Finding the strain along [110] under uniaxial stress at which WO3 (ReO3 type) reaches a given volume per atom

We wish to determine the strain along [110] under uniaxial stress for which WO3 (ReO3 type) has a volume per atom of 13.66 Å³, allowing a tolerance of 0.01 Å³. Each trial is a calculation with PBE, carried out in CP2K. Runs may be carried out at -3, -2, -1 and 0 %, and at no other settings.

The calculation at 0 %, our starting point, gives 13.80 Å³.

As the value found so far is too high and stretching a crystal usually gives it more volume, the search continues with -1 %. The result at this setting is 13.75 Å³.

Drawing a straight line through the two most recent points, we expect the target at roughly -2.8 %. The closest setting we can use is -3 %. It gives 13.66 Å³.

The result is within the tolerance, so the target of 13.66 Å³ is met and no further runs are needed.